## A search among crystals that contain zinc for a given minimum direct gap

The goal was to identify which of 10 crystals that contain zinc has a minimum direct gap of 3.0 eV to within 0.1 eV. For this purpose, the minimum direct gap was calculated with HSE06@PBE in GPAW, one candidate after another. Structural relaxation had been carried out separately with r2SCAN before the properties were computed. As a guide to the search, the table below lists the mean atomic mass of each candidate, which is already known.

```
candidate      structure  mean atomic mass (u)
Zn4Te3S               Cm                 84.55
CaZn3O4            I-42m                 37.53
Mg2Zn4Te3S3           Cm                 65.76
ZnCdSe2           Pmc2_1                 83.93
Na4ZnCdS4           I222                 39.80
ZnAl4CdSe8            C2                 65.53
Mg3Zn2CdSe3S3       P31m                 54.10
Zn6Te5S            P-4m2                 88.53
MgZn2O3           P6_3mc                 33.84
Mg2ZnCd3Te6         C222                101.40
```

Since earlier results for crystals that contain zinc show that a smaller minimum direct gap is mostly found where the mean atomic mass is higher, the search was directed accordingly.

For the first candidate, CaZn3O4, we obtain a minimum direct gap of 3.2 eV. The value exceeds the target, and we therefore selected Na4ZnCdS4, whose mean atomic mass of 39.80 u is higher. Its calculation gives 3.1 eV. This crystal is therefore the one sought, and the search ended after two runs.